**Screening crystals that contain carbon for a set density of states at the Fermi level**

The task: find, among 9 crystals that contain carbon, a crystal whose density of states at the Fermi level comes within 0.010 states/eV per atom of 0.337 states/eV per atom. VASP 6.6.1 computes one candidate after the other with r2SCAN. The atomic positions and cell shapes are relaxed beforehand with PBE.

Below, each candidate appears with its known mean atomic mass.

```json
[
  {"candidate": "Si3C", "structure": "P-4m2", "mean atomic mass (u)": 24.1},
  {"candidate": "ScNbC2", "structure": "R-3m", "mean atomic mass (u)": 40.5},
  {"candidate": "Fe4C", "structure": "Pm-3m", "mean atomic mass (u)": 47.1},
  {"candidate": "Si7C", "structure": "P3m1", "mean atomic mass (u)": 26.1},
  {"candidate": "Ti2TaMoCN3", "structure": "P3m1", "mean atomic mass (u)": 53.3},
  {"candidate": "TaW2MoCN3", "structure": "P3m1", "mean atomic mass (u)": 87.3},
  {"candidate": "Ni6Sn2C", "structure": "P-62m", "mean atomic mass (u)": 66.8},
  {"candidate": "Si2C", "structure": "C2/m", "mean atomic mass (u)": 22.7},
  {"candidate": "Ta3NbC4", "structure": "Pm-3m", "mean atomic mass (u)": 85.5}
]
```

For crystals that contain carbon, earlier results link the two properties: where the mean atomic mass is higher, the density of states at the Fermi level is mostly higher too. That pattern steers the search. First up is ScNbC2, yielding 0.135 states/eV per atom. That is too low, so we pick a crystal with a higher mean atomic mass: Ni6Sn2C, with 66.8 u. It gives 0.319 states/eV per atom. The result falls short. The next candidate, Ta3NbC4, has a higher mean atomic mass of 85.5 u and yields 0.336 states/eV per atom. This crystal fits the target, and the search finishes after three runs.